## Strain along [0001] under uniaxial stress required for a target elastic constant C13 in Al4C3 (R-3m)

Goal: an elastic constant C13 of 44.9 GPa for Al4C3 (R-3m), within 0.5 GPa, set by strain along [0001] under uniaxial stress. All runs are PBEsol calculations in Quantum ESPRESSO 7.5. Runs are possible only at 0, +0.8, +1.6 and +2.4 %.

The first run, at +0.8 %, gives 51.2 GPa. The result exceeds the target. A second run at 0 %, to find the direction, gives 54.7 GPa.

A linear estimate from the last two runs puts the target at about +2.24 %. The run at +2.4 %, the closest setting, gives 45.2 GPa. The result lies within the tolerance, and no further runs are needed.